## Dependence of the density of BaNbO3 (cubic perovskite) on biaxial strain in the (001) plane

Problem: find the biaxial strain in the (001) plane at which the density of BaNbO3 (cubic perovskite) reaches 6.58 g/cm³ within 0.02 g/cm³. The density is calculated with MACE-MPA-0 in MACE 0.3.16. Only the settings -3, -2, -1 and 0 % can be computed.

The first run, at 0 %, gives 6.46 g/cm³. It is known that stretching a crystal usually lowers its density. With the present value too low, the next run uses -1 % and gives 6.55 g/cm³. The last step fell short of the target. A run further along, at -2 %, yields 6.64 g/cm³. The search ends without a setting within the tolerance. The neighbouring settings -2 % and -1 % give results on either side of 6.58 g/cm³. The nearest result is that of -1 %, 6.55 g/cm³. A straight line between the two results gives the target at approximately -1.3 %.